# Searching among crystals that contain tin for a given band gap

We are given 13 crystals that contain tin and wish to find one whose band gap lies within 0.200 eV of 0.884 eV. The band gap is computed for a single candidate at a time, with PBEsol in CP2K. All geometries were taken from earlier relaxations with r2SCAN.

Each candidate's mean atomic mass is available in advance, and the values are set out below.

| candidate | structure | mean atomic mass (u) |
|---|---|---|
| Sr2HfSnO6 | Fm-3m | 56.84 |
| Cu2AuPdSn2 | P4/nmm | 111.32 |
| NaLaHfSnO6 | I-4 | 55.51 |
| HfSn3O8 | C222 | 55.22 |
| Si3SnC4 | Cm | 31.38 |
| MoSnO5 | Pmc2_1 | 42.09 |
| CuAgPdSn | R3m | 99.14 |
| K2SnPbO4 | P-6m2 | 58.51 |
| NiCu4AgSn2 | Pm | 82.27 |
| In4Au3Sn | P4mm | 146.11 |
| Nb3Ir3Si2GeSn | Pm | 110.29 |
| KLaZrSnO6 | P-42_1m | 48.39 |
| Ba3TiSn2O9 | P4/mmm | 56.08 |

In earlier results for crystals that contain tin, those with a higher mean atomic mass have mostly had a smaller band gap, so we choose candidates with this in mind.

The first candidate is Nb3Ir3Si2GeSn, whose band gap comes out at 0.000 eV.

Too low, so a lower mean atomic mass is wanted. We take NiCu4AgSn2 (82.27 u), which yields 0.000 eV.

The result is below the target. The next candidate should have a lower mean atomic mass, and K2SnPbO4, at 58.51 u, gives 0.997 eV.

This is the crystal we were looking for, so the search ends here.